**The electron affinity of sheets that contain germanium: a screening for a target value**

Out of 9 sheets that contain germanium, one is sought whose electron affinity equals 4.567 eV within 0.050 eV. The electron affinity is computed candidate by candidate with HSE06@PBE in GPAW. Before these calculations, all structures had been relaxed with r2SCAN+rVV10.

The table below lists the band gap for each candidate. These values come from earlier calculations.

```
candidate           form  band gap (eV)
GeSnBi4Te8      2 layers           0.95
GeSnSb4Te8      2 layers           0.68
GeSnSeS         2 layers           1.31
GeBiSbTe4       2 layers           0.85
Ge2TeSe         2 layers           1.19
Ge2Sb2S5    single layer           0.97
Ge2Sb2Se5       2 layers           0.55
GeSnS3          2 layers           2.38
GeO             2 layers           2.26
```

In sheets that contain germanium, the electron affinity and the band gap have mostly varied in opposite directions in earlier results. The search relies on this tendency when choosing candidates.

First, GeSnBi4Te8 is examined. Its electron affinity is 4.116 eV. The value falls short of the target, so the search moves to a smaller band gap. The next candidate, Ge2Sb2Se5, has 0.55 eV. It yields 4.550 eV. This is the crystal that was looked for. No further candidate needs to be examined.